Using MACE with MACE-MPA-0, we search for the pressure giving CsHf2InO6 (P4/mmm) a volume per atom of 13.8 Å³, within 0.1 Å³. Any run has to use one of 0, 3, 6 and 9 GPa.

A first run at 0 GPa returns 14.5 Å³.

The value so far is too high. Since pressure lowers the volume per atom, the next run uses 6 GPa, which gives 14.0 Å³.

Next, a linear estimate: about 8.4 GPa. The nearest available setting is 9 GPa, and it gives 13.7 Å³.

The target of 13.8 Å³ is thus met within the tolerance after three runs.